## Which of the films with (001) faces has the wanted ionisation energy

8 films with (001) faces. Looking for an ionisation energy of 4.65 eV (within 0.10 eV). One calculation per candidate, r2SCAN+rVV10 in the unnamed plane-wave code. Below is the mean nearest-neighbour distance for every candidate, taken from earlier calculations.

\begin{tabular}{lrrr}
\hline
candidate & crystal structure & film & mean nearest-neighbour distance (Å) \\
\hline
ZnGeO3(001) & Pnma & 10.0 Å & 1.90 \\
MgO(001) & rock salt & 12.6 Å & 2.09 \\
MgNb2S4(001) & Pnnm & 5.0 Å & 2.40 \\
TiO2(001) & I4\_1/amd & 12.0 Å & 1.93 \\
SrGeF6(001) & Fm-3m & 12.6 Å & 1.86 \\
NbNiO4(001) & P2/c & 9.9 Å & 1.86 \\
PbS(001) & rock salt & 15.1 Å & 2.83 \\
CdO(001) & rock salt & 18.8 Å & 2.34 \\
\hline
\end{tabular}

For films with (001) faces, a larger mean nearest-neighbour distance mostly goes with a lower ionisation energy. That is from earlier results. We use it to pick the next candidate.

Run 1 is ZnGeO3(001). Its ionisation energy comes out at 7.33 eV. Over target, so larger mean nearest-neighbour distance next. Candidate MgNb2S4(001), mean nearest-neighbour distance 2.40 Å. Result: 4.61 eV. The crystal we looked for is found. The search ends.